Our task is to find the pressure at which Si3N4 (P6_3/m) has a minimum direct gap of 4.482 eV, within 0.010 eV. Calculations with PBE, run in GPAW, will answer it. Before these calculations, the structures were relaxed with a different method, PBEsol. We can carry out runs at 0, 5, 10 and 20 GPa and at no other settings.

The search opens with a run at 5 GPa, which gives 4.512 eV.

This is too high, and a single run does not tell us which way to go. A second run at 0 GPa gives 4.440 eV.

Between 0 GPa and 5 GPa the result passes 4.482 eV, but there is no setting in between to try, and neither end lies close enough. We report 5 GPa as the closest, with 4.512 eV. A linear estimate places the target near 2.9 GPa.